# Finding the biaxial strain in the (001) plane at which Cd2As3I (C2/c) reaches a target volume per atom

The aim of this part is to find the biaxial strain in the (001) plane at which the volume per atom of Cd2As3I (C2/c) reaches 27.2 Å³, to within 0.1 Å³, using PBEsol calculations in the unnamed code. Only the settings 0, +1.5, +3 and +4.5 % were available for the runs.

The search begins at 0 %, where the result is 26.2 Å³.

Physics gives a clear hint here: stretching a crystal usually gives it more volume. With the value too low, the next setting to try was +3 %, and it produced 27.2 Å³.

This value is sufficiently close to the target, and so no further runs were needed.